Using pressure to adjust the mean nearest-neighbour distance of Si3Ge7 (R3m)

The question is this. At which pressure does the mean nearest-neighbour distance of Si3Ge7 (R3m) reach 2.468 Å, within 0.001 Å? We answer it with calculations using GFN1-xTB in tblite. Runs can only be made at 0, 0.5, 1 and 2 GPa.

The first run, at 0 GPa, gives 2.476 Å. Here the result is too high. Since pressure usually brings the atoms closer together, we can tell where to look rather than guess. The next run uses 0.5 GPa, and it yields 2.471 Å.

Following the straight line through the last two runs leads to about 0.80 GPa. So the next run is at 1 GPa, which yields 2.466 Å. We have now tried 0.5 GPa and 1 GPa, which sit next to each other among the settings. Their results lie on either side of 2.468 Å, but neither is close enough. The best we can report is 1 GPa, with 2.466 Å. A straight line between the two points meets the target at roughly 0.80 GPa.